# Finding the pressure at which InCu (R-3m) reaches a target density

We want the pressure at which InCu (R-3m) has a density of 9.555 g/cm³. A tolerance of 0.080 g/cm³ is allowed. The runs use r2SCAN in VASP. The available settings are 0, 5, 10, 15 and 20 GPa. No other values can be run.

The search begins at 0 GPa, where the value is 8.328 g/cm³. The current result is too low. We know that pressure raises the density. So we move to 5 GPa. The result there is 8.793 g/cm³. From the last two runs, a linear estimate gives about 13.2 GPa. The closest setting we can use is 15 GPa. This gives 9.528 g/cm³. This is within the tolerance. The search ends after three runs.